This section searches 10 sheets that contain selenium for a minimum direct gap of 1.355 eV, with a tolerance of 0.030 eV. We compute the minimum direct gap of one candidate after another with PW91 in SIESTA.

Previous calculations provide the mean nearest-neighbour distance of all candidates, and the following table summarizes them.

```
candidate   mean nearest-neighbour distance (Å)
PtSnSe4                                  2.5876
Mg2SnSe6S                                2.5654
SnSeS                                    2.6831
PtSe2                                    2.5553
InSbTeSe2                                2.8651
Mg2SnTeSe6                               2.6607
HfSeS                                    2.6035
GaSbTeSe2                                2.7820
GeSe                                     2.5846
InSnBiSe4                                2.8990
```

The choice of the next candidate follows a trend seen in earlier results for sheets that contain selenium: a larger mean nearest-neighbour distance mostly comes with a smaller minimum direct gap. The search starts with PtSe2. Its minimum direct gap is 1.525 eV. The value lies above the target. We therefore choose HfSeS, with a larger mean nearest-neighbour distance of 2.6035 Å, and obtain 1.609 eV. Here HfSeS departs from the expected trend and moves away from the target, so more than the mean nearest-neighbour distance matters. The search continues. Since the result exceeds the target, the next candidate has a larger mean nearest-neighbour distance. We take SnSeS (2.6831 Å) and find 1.342 eV. This is the crystal the search looks for, and the search ends after three runs.